This section determines the biaxial strain in the (001) plane required for CoNi3Si3Ge (Pm) to reach a strain normal to the plane of −1.24 % within 0.30 %. All runs were performed in MACE 0.3.16 at the MACE-MPA-0 level. Runs can be carried out at -2.4, -1.2, +1.2 and +2.4 % and at no other settings.

The first run, at −2.4 %, gave 2.68 %. Because a crystal that is stretched in a plane usually gets thinner across it, a result that is too high indicates on which side the next setting lies. +1.2 % was therefore run, giving −1.25 %.

This lies within the tolerance, and the search was completed. An exact value of −1.24 % would be expected at approximately +1.19 %, by interpolation between the runs.